### Solution: choosing the pressure that gives HfNbSe4 (P2/m) its wanted change in volume per atom

For HfNbSe4 (P2/m), find the pressure at which the change in volume per atom comes to -2.77 % within 0.30 %. Each run is a calculation with r2SCAN+D3(BJ) in VASP. The setting must be one of 1, 2, 3 and 4 GPa, as no other runs are possible.

Run one is made at 3 GPa and gives -6.42 %. One run cannot tell which way raises the value, so the next is at 1 GPa. It gives -2.59 %. The search therefore ends here, after two runs, with a result close enough to -2.77 %. Between the runs, an interpolation gives about 1.09 GPa for exactly -2.77 %.